Which biaxial strain in the (111) plane gives InP (zinc blende) a mean nearest-neighbour distance of 2.5315 Å, within 0.0010 Å, is the question here, and calculations with Vashishta in LAMMPS settle it. We restrict the runs to -1.5, -0.75, 0, +0.75 and +1.5 %, and no intermediate settings are computed.

The search starts at 0 %, where the result is 2.5411 Å.

The search now has a value that is too high. Because stretching a crystal usually moves its atoms apart, it turns to -0.75 %, and this run produces 2.5314 Å. This is within the tolerance of the target value, so the search ends.